For KAuS (Cmcm), the volume per atom is to reach 27.370 Å³, within 0.020 Å³. The strain along [001] under uniaxial stress needed for this is found with r2SCAN calculations in VASP 6.6.1. Values can be obtained at -2.4, -1.6, -0.8 and 0 %, but not in between.

A first run is made at -2.4 %. The result is 27.242 Å³. The result so far is too low. Since stretching a crystal usually gives it more volume, the next setting is -0.8 %. It gives 27.448 Å³. By a linear estimate from the last two runs, the target lies at about -1.41 %. The next run is at -1.6 %, the closest setting. It gives 27.363 Å³. With this, the target is reached. Three runs were needed in total.